For Pd4SiGe3 (P2_1/m), the aim is a shear modulus of 55.3 GPa within 0.5 GPa, reached by varying the share of Pd replaced by Ni. The runs use PET-OMat-S in UPET. Runs can be carried out at 25, 62.5, 75 and 100 %, and at no other setting.

Starting at 25 %, the calculation returns 44.9 GPa. The value from the first run, made at the end of the available range, is too low. The search accordingly moves to the settings that remain on one side, beginning with 62.5 %, which gives 46.4 GPa. Because the previous step fell short, the setting is advanced to 75 %. The result is 50.4 GPa. Following a straight line through the two latest results leads to about 90 %. The nearest setting, 100 %, produces 55.0 GPa. This satisfies the tolerance, which concludes the search.